# Tuning the minimum direct gap of Mg3CdTe4 (P-43m) through the shear strain between [001] and [110]

We look for the shear strain between [001] and [110] that brings the minimum direct gap of Mg3CdTe4 (P-43m) to 2.47 eV (tolerance 0.01 eV), calculating with HSE06@PBE in GPAW 26.7.0. The crystal structures were relaxed beforehand with PBE. Keep in mind that runs are restricted to 0, +1.12, +2.25 and +3.38 %.

At 0 %, the result is 2.50 eV. Too high on the first run, at the edge of the range. Only one direction is left to search. With +2.25 %, the result is 2.44 eV. Going by a straight line through the last two results, the target should be near +1.1 %. At +1.12 %, the nearest setting, we get 2.47 eV. That is within the tolerance, so the search stops here.